**Finding a target longitudinal speed of sound among crystals that contain cobalt**

The search covers 14 crystals that contain cobalt. Target: a longitudinal speed of sound of 6.34 km/s, within 0.10 km/s. Each run is one PBE calculation in Quantum ESPRESSO for one candidate. The table below gives the mean atomic mass of all candidates. These values are known beforehand.

```
candidate	mean atomic mass (u)
TiCo2Sn (Heusler)	71.11
Zr4Co4BiSb3 (P-43m)	97.91
CoCu (P4/nmm)	61.24
Zr4Co4Bi3Sb (P-43m)	112.44
TiMnCo2 (Heusler)	55.17
TiBeCo2 (Heusler)	43.69
ZrCoP (half-Heusler)	60.38
V4Co4Si3Sn (P-43m)	53.54
VCoSi (half-Heusler)	45.99
CoGe (CsCl type)	65.78
Co3Ag (Cu3Au type)	71.17
ZrCoAs (half-Heusler)	75.03
MgCoO3 (R-3)	26.25
TiTaAl5Co (P4/mmm)	52.83
```

Among crystals that contain cobalt, earlier results link mean atomic mass and longitudinal speed of sound: those with a higher mean atomic mass mostly have a lower longitudinal speed of sound. This helps us pick.

We calculate CoCu first. It gives 5.40 km/s. Below the target. Next candidate: TiBeCo2, with a lower mean atomic mass of 43.69 u. Result: 7.09 km/s. From a straight line through the two most recent points, a mean atomic mass of about 51.48 u is expected to meet the target. Among those left, TiTaAl5Co (52.83 u) is nearest, and its result is 6.40 km/s. The result is within the tolerance of the target. We have found the crystal.